### Which shear strain between [0001] and [1-100] gives CdS (wurtzite) the basal-plane lattice thermal conductivity at 300 K I want

The question here is which shear strain between [0001] and [1-100] gives CdS (wurtzite) a basal-plane lattice thermal conductivity at 300 K of 11.07 W/(m K), within 0.03 W/(m K). I calculated it with PET-OMat-S+D3(BJ) in UPET. The only settings available for runs are 0, +0.75, +1.5 and +2.25 %.

I started at 0 %, which gives 12.24 W/(m K). Since the starting setting was already an extreme one and the result was too high, I could only move in one direction. The next run, with +1.5 %, gives 11.00 W/(m K). The runs at 0 % and +1.5 % bracket the target. At +0.75 %, which lies between them, the result is 11.07 W/(m K). That is close enough to 11.07 W/(m K), so I ended the search here.